Screening cadmium-doped crystals for a given maximum gap near the Fermi level

The aim is to find, among 12 cadmium-doped crystals, one whose maximum gap near the Fermi level equals 1.46 eV within 0.10 eV. Candidates are calculated one at a time with PBE, using VASP. The change in volume per atom of each candidate is known from earlier calculations and is listed below.

| candidate | crystal structure | defect | change in volume (%) |
|---|---|---|---|
| Zn2SeS | P-4m2 | Cd-doped, cell of 32 atoms | 1.650 |
| InGaZnO4 | R3m | Cd-doped, cell of 28 atoms | 3.073 |
| Sc2Al2InN5 | R-3m | Cd-doped, cell of 40 atoms | 2.455 |
| AlIn5P6 | Pm | Cd-doped, cell of 24 atoms | −0.231 |
| ScGaN2 | R-3m | Cd-doped, cell of 28 atoms | 2.677 |
| ScAlO3 | R3c | Cd-doped, cell of 40 atoms | 4.968 |
| Al3GaO6 | R-3 | Cd-doped, cell of 40 atoms | 2.781 |
| InAlN2 | Pmc2_1 | Cd-doped, +0.8% biaxial strain in the (001) plane, cell of 32 atoms | 0.413 |
| AlCuTe2 | I-42d | Cd-doped, cell of 32 atoms | 0.928 |
| Li2ZrTeO6 | R3 | Cd-doped, cell of 40 atoms | 3.864 |
| Mg2Zn3O5 | R3m | Cd-doped, cell of 30 atoms | 2.242 |
| ScAl2InO6 | R3 | Cd-doped, cell of 40 atoms | 4.899 |

Earlier results for cadmium-doped crystals link a larger change in volume per atom to a larger maximum gap near the Fermi level in most cases, and the candidates are chosen accordingly.

1. The first candidate is Cd-doped InAlN2, with a calculated maximum gap near the Fermi level of 1.08 eV.
2. Being below the target, the result calls for a larger change in volume per atom. The next candidate, Cd-doped AlCuTe2 at 0.928 %, gives 0.97 eV.
3. The value for Cd-doped AlCuTe2 lies further from the target than expected from the change in volume per atom. This shows that the change in volume per atom is not all that counts. The search proceeds. Since the result falls short of the target, the next candidate has a larger change in volume per atom. This is Cd-doped Zn2SeS (1.650 %), which gives 1.40 eV.

With a result matching 1.46 eV, this crystal is the one sought, identified after three runs.